The question is which biaxial strain in the (100) plane gives Li2PdO2 (Immm) a mean nearest-neighbour distance of 2.02 Å, to within 0.01 Å. I answered it with PBE calculations in VASP. Runs are only available at 0, +1, +2 and +3 %.

A first run at 0 % gives 1.97 Å.

The value is too low, and since stretching a crystal usually moves its atoms apart, the next run uses +2 %. It gives 2.00 Å.

The last two runs, joined by a straight line, put the target near +3.3 %. The closest available, +3 %, gives 2.02 Å.

That meets the target: +3 % gives 2.02 Å, against 2.02 Å, after three runs.